The task is to tune the pressure for GePBr (P6_3mc) until its lattice parameter c is 11.834 Å, give or take 0.030 Å. Each run is an r2SCAN+D3(BJ) calculation in VASP. The available settings are 0, 1, 2 and 3 GPa. No other values can be run.

First run: 0 GPa. Result: 12.309 Å. So far the value is too high. Physics helps here: pressure usually shortens the lattice parameters. The next run therefore uses 1 GPa and gives 12.020 Å. The linear estimate from the last two runs is about 1.6 GPa. We take 2 GPa, the closest available setting. The result is 11.827 Å. Close enough. The search stops after three runs.